# Searching crystals that contain tin for a given effective hole mass

Question: which of 11 crystals that contain tin has an effective hole mass of 1.128 mₑ, within 0.060 mₑ? The effective hole mass is calculated with LDA in FLEUR, one candidate at a time. Before these calculations, each structure was relaxed with rev-vdW-DF2. Earlier calculations give the band gap of each candidate:

| candidate | band gap (eV) |
|---|---|
| MgGe2SnO4 (I4mm) | 0.9 |
| Ca3SnCl8 (P3m1) | 2.4 |
| Ge3SnSe4 (Pm) | 0.5 |
| GeSnS2 (Pmn2_1) | 0.7 |
| SnPbCl4 (P2/m) | 2.0 |
| SnI2 (Pnma) | 1.7 |
| SnPbI4 (P2/m) | 1.8 |
| Ge3SnSe2S2 (Pm) | 0.7 |
| ZnSnSeS (R3m) | 0.8 |
| GeSnS2 (P2_1/m) | 0.7 |
| SnPbO2 (P4/nmm) | 0.6 |

The choice uses a trend from earlier results for crystals that contain tin: where the band gap is larger, the effective hole mass is mostly larger. For SnI2, the first candidate, the effective hole mass is 0.963 mₑ. Too low, so next a crystal with a larger band gap: SnPbI4, at 1.8 eV. It gives 0.776 mₑ. Against the rule of thumb, the result for SnPbI4 lies further from the target. Band gap alone does not decide the outcome, and the search goes on. Since the value is too low, the next candidate has a larger band gap: SnPbCl4, with 2.0 eV. Result: 1.131 mₑ. This is the crystal sought, and the search stops here after three runs.